## Which of the crystals with the wurtzite structure has the desired effective electron mass?

Which of the 8 crystals with the wurtzite structure has an effective electron mass within 0.010 mₑ of 0.181 mₑ? I calculated the candidates in turn with WC, using FLEUR. Before these calculations, the structures were relaxed with a different method, PBEsol. For each candidate, the minimum direct gap from earlier calculations is as follows.

| candidate | minimum direct gap (eV) |
|---|---|
| MgO | 3.37 |
| BP | 2.72 |
| BeS | 5.02 |
| BN | 8.23 |
| SiC | 3.88 |
| CdSe | 0.52 |
| CdS | 1.06 |
| MgSe | 2.50 |

As a guide, earlier results for crystals with the wurtzite structure suggest that a larger minimum direct gap usually goes with a larger effective electron mass, and candidates are chosen on that basis.

Starting with CdSe, the result is 0.051 mₑ. That is too low, so the next candidate should have a larger minimum direct gap: BP, at 2.72 eV. It gave 0.342 mₑ. A linear estimate from the last two results points to a minimum direct gap near 1.50 eV. The closest remaining candidate is CdS, at 1.06 eV, which gives 0.117 mₑ. Too low, so MgSe was next, as its minimum direct gap of 2.50 eV is larger. The result was 0.186 mₑ. With this result, the crystal sought has been found, after four runs.